At which pressure does the lattice parameter c of La2MoN2O2 (P-6m2) reach 10.21 Å, within 0.01 Å? We answer this with calculations using MACE-MPA-0 in MACE 0.3.16. The available settings are 0, 2.5, 5 and 10 GPa, and runs can only be done at these values.

The calculation at 0 GPa comes first and gives 10.24 Å. Our result is too high, so we need to move the setting. We know that pressure usually shortens the lattice parameters. That points us to 5 GPa, which gives 10.10 Å.

The target lies between the results at 0 GPa and 5 GPa, so the next run is at 2.5 GPa, which lies between them. It gives 10.17 Å. The settings 0 GPa and 2.5 GPa are neighbours, and the target of 10.21 Å lies between their results, but neither result is within the tolerance. The closest is 0 GPa, with 10.24 Å. A straight line between the two results reaches the target at about 1.1 GPa.